**Selection by ionisation energy from films with (110) faces**

This entry searches 14 films with (110) faces for an ionisation energy of 6.02 eV within 0.20 eV, calculating one candidate at a time by HSE06@PBE in GPAW. Before these calculations I relaxed the crystal structures with a different method, r2SCAN. I list the band gap of each candidate as found in earlier calculations.

| candidate | crystal structure | film | band gap (eV) |
|---|---|---|---|
| HfO2(110) | I4_1/amd | 4.2 Å | 4.5 |
| SrCaTe2(110) | P4/mmm | 12.9 Å | 2.7 |
| Pb2SeS(110) | P4/mmm | 9.0 Å | 1.3 |
| SrCl2(110) | fluorite | 7.3 Å | 5.6 |
| AlPO4(110) | C222_1 | 10.2 Å | 7.2 |
| SrC2(110) | I4/mmm | 11.6 Å | 3.0 |
| LiCl(110) | rock salt | 3.6 Å | 6.5 |
| CdSnP2(110) | I-42d | 4.2 Å | 2.0 |
| Li2S(110) | antifluorite | 4.0 Å | 4.3 |
| Cs2Te3(110) | Cmc2_1 | 20.6 Å | 1.3 |
| Si3Ge(110) | Cmcm | 6.3 Å, H-capped | 2.0 |
| SnSeS(110) | Imma | 8.0 Å | 1.5 |
| YAsO4(110) | I4_1/amd | 7.5 Å | 5.5 |
| SnC(110) | zinc blende | 9.0 Å, H-capped | 2.5 |

For films with (110) faces, earlier results show that a higher ionisation energy mostly comes with a larger band gap. This guides my choice among the candidates.

1. I start with AlPO4(110) and obtain 9.44 eV.
2. Too high. I therefore pick SrCaTe2(110), whose band gap is smaller at 2.7 eV, and obtain 5.04 eV.
3. The linear estimate through the last two points is a band gap of 3.7 eV. The nearest candidate still open is Li2S(110), with 4.3 eV. The result is 5.95 eV.

So this is the crystal the search was meant to find.